The task is to find the biaxial strain in the (10-10) plane at which the band gap of CaCdF4 (R-3m) reaches 6.125 eV, within 0.007 eV. Calculations with HSE06@PBE in GPAW answer it. Relaxation of the structures was done first, with PBE. Settings are fixed in advance. They are 0, +0.75, +1.5 and +2.25 %, and runs are possible at these only.

The opening run uses 0 %. It yields 6.270 eV. The first run used the setting at one end of the range. Its value was too high. Only settings on one side remain. The next run uses +1.5 %. It gives 6.168 eV. The last two runs define a straight line. It meets the target near +2.13 %. The run is made at +2.25 %, the nearest setting, and gives 6.125 eV. The result meets the target of 6.125 eV within the tolerance. The search stops after three runs.